We wish to determine the biaxial strain in the (001) plane for which WMoSi3Ge (P4mm) has a mean nearest-neighbour distance of 2.5940 Å, allowing a tolerance of 0.0010 Å. Each trial is a calculation with PBE, carried out in VASP 6.6.1. The admissible settings for a run are 0, +1.2, +2.4 and +3.6 %. No other values can be treated.

At 0 %, the initial run gives 2.6184 Å. The first run was made at the extreme setting, and the value obtained is too high. Only settings on one side remain, so +2.4 % is taken next. It gives 2.6027 Å. Drawing a straight line through the two most recent points, we expect the target at roughly +3.7 %. The closest setting we can use is +3.6 %. It gives 2.5938 Å. This value is close enough to 2.5940 Å, and the search is complete after three runs.

We now collect the runs described above in a single table, keeping the order in which they were made.

```
strain (%)  mean nearest-neighbour distance (Å)
0                                        2.6184
2.4                                      2.6027
3.6                                      2.5938
```